At which pressure does the mean nearest-neighbour distance of Ti7C2N5 (C2/m) reach 2.0416 Å, within 0.0010 Å? We answer this with GFN1-xTB calculations in tblite. The choice is limited to 0, 4, 8 and 12 GPa, the only settings at which runs can be made.

The first run, at 0 GPa, gives 2.0588 Å.

The value is too high. Since pressure usually brings the atoms closer together, the next setting to try is 8 GPa, which gives 2.0422 Å.

The result is within the tolerance, so no more runs are needed. The search took two runs.